# Screening of crystals of space group P-4m2 for maximum atomic spin moment

Calculations with PBEsol in GPAW are used to search 13 crystals of space group P-4m2 for a maximum atomic spin moment of 2.78 μB, within 0.10 μB. One candidate is calculated at a time. The calculations were performed on structures that had been relaxed beforehand with PBE. Values of the density of states near the Fermi level from earlier calculations are available for all candidates and are tabulated below.

```
candidate	DOS within 0.2 eV of the Fermi level (states/eV per atom)
TiTaO4	0.744
RbAlCuN2	0.626
Ca2FeMoBi4	0.690
V3C2F	0.929
ZnCuO2	0.654
Fe2Co3Pt3	0.824
RbScFeN2	0.665
Fe2Ni3Pt3	0.847
MnCoCu3Pd3	1.136
Fe3Ni3Pt2	0.974
MnCo4Ni3	1.128
Fe3Pd3Pt2	0.907
Sc3V3Tl2C2	0.588
```

Within crystals of space group P-4m2, earlier results show a larger maximum atomic spin moment for most of those with a higher density of states near the Fermi level. This serves as a guide in choosing among the candidates. A first calculation, for MnCoCu3Pd3, gives 3.79 μB. With the result too high, a candidate with a lower density of states near the Fermi level is selected, namely Fe3Ni3Pt2 at 0.974 states/eV per atom. It yields 2.84 μB. This crystal matches the target of 2.78 μB within the tolerance. The search ends after two runs.